# Screening silver-doped crystals for a target substitution energy

Which of 10 silver-doped crystals has a substitution energy of 3.2 eV, within 0.1 eV? To find out, we calculate the substitution energy of one candidate after another with PET-OMat-S in UPET 0.3.1. For each candidate, the distance to the site's neighbours is already known from previous calculations. The values are:

\begin{tabular}{lrrr}
\hline
candidate & crystal structure & defect & mean distance to neighbours (Å) \\
\hline
SnPb5Se6 & P2/m & Ag-doped, cell of 24 atoms & 2.973 \\
LaGa3Cu & I4mm & Ag-doped, cell of 25 atoms & 2.592 \\
LiBi & P4/mmm & Ag-doped, cell of 32 atoms & 3.149 \\
CoNi3Si8 & Cmmm & Ag-doped, cell of 24 atoms & 2.508 \\
SrF2 & fluorite & Ag-doped, cell of 24 atoms & 2.486 \\
Mg2Ge & antifluorite & Ag-doped, cell of 48 atoms & 2.853 \\
GaCuSe2 & I-42d & Ag-doped, cell of 32 atoms & 2.604 \\
Mg4GaBi & R-3m & Ag-doped, cell of 24 atoms & 3.073 \\
ZnCd3Se2S2 & P3m1 & Ag-doped, cell of 32 atoms & 2.634 \\
RuSi & CsCl type & Ag-doped, cell of 32 atoms & 2.626 \\
\hline
\end{tabular}

The choice of candidates is guided by earlier results for silver-doped crystals, in which a larger distance to the site's neighbours mostly came with a lower substitution energy.

1. The search begins with Ag-doped SrF2. Its calculated substitution energy is 8.9 eV.
2. To bring the value down, we go to a larger distance to the site's neighbours. The candidate Ag-doped Mg4GaBi, at 3.073 Å, gives 0.1 eV.
3. From a linear estimate through the last two results, the target lies near a distance to the site's neighbours of 2.866 Å. The closest remaining candidate is Ag-doped Mg2Ge, at 2.853 Å, which gives 0.5 eV.
4. This is too low, so a crystal with a smaller distance to the site's neighbours is next: Ag-doped GaCuSe2, whose distance to the site's neighbours is 2.604 Å. It gives 0.2 eV.
5. For Ag-doped GaCuSe2 the value moved the wrong way, which shows that the distance to the site's neighbours is not the only factor. The search continues from here. Since the value is too low, the next candidate is Ag-doped CoNi3Si8, with a smaller distance to the site's neighbours of 2.508 Å. Its result is 3.2 eV.

This is the crystal that was looked for, so the search ends here.